Finding the strain along [100] under uniaxial stress at which TiS3 (P2_1/m) reaches a target uniaxial stress

We sought the strain along [100] under uniaxial stress at which the uniaxial stress of TiS3 (P2_1/m) reaches 2.56 GPa, within 0.30 GPa, using PBE+D3(BJ) calculations in the unnamed code. Runs can be carried out only at -2.4, -1.2, +1.2 and +2.4 %, with no intermediate settings.

The search starts at −2.4 % with a result of −3.30 GPa.

It is known that more stretching needs more tensile stress. As the value reached so far is too low, the search moves to the side this points to, where −1.2 % gives −1.55 GPa.

The linear estimate based on the last two runs is about +1.6 %, and the closest setting that can be used, +1.2 %, gives 1.32 GPa.

From a straight line through the last two points, the target should lie at roughly +2.2 %. The run at +2.4 %, the nearest setting available, yields 2.47 GPa.

Since this is within the tolerance, the search is complete after four runs.

Each of the runs mentioned above appears in the table below, which preserves the order of execution.

```
strain (%)  uniaxial stress (GPa)
−2.4                        −3.30
−1.2                        −1.55
1.2                          1.32
2.4                          2.47
```